Which of 10 crystals of space group R32 has a transverse speed of sound of 3.75 km/s, within 0.04 km/s? To find out, the transverse speed of sound was calculated for one candidate after another with PBE in the unnamed plane-wave code. The table below gives the mean atomic mass of every candidate, which was known beforehand.

\begin{tabular}{lr}
\hline
candidate & mean atomic mass (u) \\
\hline
Sc4Se3O3 & 46 \\
YGaO3 & 41 \\
YInO3 & 50 \\
Sc4S3O3 & 32 \\
TaInO3 & 69 \\
AlGaO3 & 29 \\
ScInO3 & 42 \\
GaInO3 & 47 \\
Ba3SrSi8 & 60 \\
AlInO3 & 38 \\
\hline
\end{tabular}

Previous results indicate that, for crystals of space group R32, those with a higher mean atomic mass tend to have a lower transverse speed of sound. I used this to select the candidates.

1. First, Ba3SrSi8 was calculated, and the result is 2.91 km/s.
2. The result falls short of the target, so Sc4Se3O3 was chosen for its lower mean atomic mass (46 u). It gives 2.98 km/s.
3. As this is too low, a crystal with a lower mean atomic mass was needed, and Sc4S3O3, at 32 u, gives 3.74 km/s.

This lies close enough to the target of 3.75 km/s, so the search ended with this crystal after three runs.